**The band gap of crystals that contain gallium and a search for a set value**

Goal: a band gap of 2.17 eV, within 0.04 eV, among 9 crystals that contain gallium. Candidates are calculated singly with r2SCAN+D3(BJ) in VASP. The geometries are those obtained by relaxing each crystal with r2SCAN. Known values of the mean atomic mass for the candidates are listed here.

| candidate | structure | mean atomic mass (u) |
|---|---|---|
| GaInP2 | Cm | 61.6 |
| AlGa2As3 | Pm | 65.2 |
| AlGa5Sb2As4 | P1 | 76.6 |
| MgZnGa2In2O8 | Pm | 41.9 |
| GaIn3AsN3 | Pm | 66.4 |
| AlGaIn2AsP3 | Cm | 61.8 |
| GaSiP | R3m | 42.9 |
| Al2Ga3InP6 | Cm | 47.0 |
| AlGaIn3Sb5 | Pm | 105.0 |

The choice of candidate rests on a trend from earlier results for crystals that contain gallium. Those with a higher mean atomic mass mostly show a smaller band gap.

1. The first candidate is GaInP2, with a band gap of 0.82 eV.
2. Too low, so we move to a lower mean atomic mass. For MgZnGa2In2O8, with 41.9 u, the result is 2.16 eV.

That meets the tolerance. The search ends here after two runs.